# Search over pressure for a prescribed change in volume per atom in BiFeO3 (R3m)

Calculations with PBEsol in VASP were used to find the pressure that brings the change in volume per atom of BiFeO3 (R3m) to −3.86 % within 0.30 %. Within this data set, the setting takes the values 4, 8, 12 and 16 GPa only.

A first run was made at 16 GPa. It gives −10.10 %. An end setting was used first and its value is too low. Only one side is left to search, and 12 GPa comes next, with −8.30 %. The last two results, connected by a straight line, meet the target at about 2.1 GPa. At 4 GPa, the closest available setting, the result is −3.92 %. This value lies within the tolerance of the target, and the search stops here.